At which biaxial strain in the (001) plane does the density of Mg3BN3 (P4/mmm) reach 2.875 g/cm³, within 0.009 g/cm³? Answered by PBEsol calculations in VASP. Only -2, -1, 0, +1 and +2 % are available as settings.

Beginning at 0 %: 2.802 g/cm³.
Stretching a crystal usually lowers its density. With the value too low, this points to −2 %, which gives 2.895 g/cm³.
Target bracketed by −2 % and 0 %. Run at −1 %, between them: 2.848 g/cm³.
The search ends with no setting in tolerance. The results for the neighbouring settings −2 % and −1 % bracket the target of 2.875 g/cm³. −2 % comes closest, at 2.895 g/cm³. Interpolating linearly between them gives about −1.6 %.